## Locating a target lattice parameter a for BaO (rock salt) by scanning the pressure

Using GPAW 26.7.0 at the r2SCAN level, we search for the pressure that brings the lattice parameter a of BaO (rock salt) to 5.571 Å within 0.004 Å. Within this study, simulations are restricted to 0, 1, 2 and 4 GPa.

Initially, at 2 GPa, the value is 5.524 Å.

The value so far is too low. Since pressure usually shortens the lattice parameters, the next run uses 0 GPa and gives 5.571 Å. Agreement with the target of 5.571 Å is within the tolerance, which concludes the search after two runs.